**Finding the biaxial strain in the (110) plane that gives BAs (zinc blende) a chosen Poisson's ratio**

This search uses PBEsol in Quantum ESPRESSO to find the biaxial strain in the (110) plane at which BAs (zinc blende) reaches a Poisson's ratio of 0.1652 within 0.0020. The available settings are -1.2, 0, +1.2 and +2.4 %. Any answer therefore has to be one of these values.

A first run at 0 % returns 0.1515. The result lies below the target, but from a single run the right direction is unknown. A run at +2.4 % gives 0.1210. Assuming the result changes linearly through the last two runs, the target lies at about -1.1 %. Using the nearest possible setting, -1.2 %, we obtain 0.1655. This meets the target within the tolerance, and the search stops here. All together, three runs were made.